Hf2TaNi2Si3 (Cm): adjusting biaxial strain in the (001) plane to reach a set density

Task: find the biaxial strain in the (001) plane at which the density of Hf2TaNi2Si3 (Cm) reaches 10.770 g/cm³, within 0.020 g/cm³. Calculations with PBEsol in VASP 6.6.1 answer this. At -2.4, -1.6, -0.8 and 0 % a run is possible, and at no other setting.

At 0 %, the first result is 10.663 g/cm³.

Because stretching a crystal usually lowers its density, a value that is too low calls for a move toward -0.8 %. There the result is 10.766 g/cm³.

Here the search ends, since the result is within the tolerance.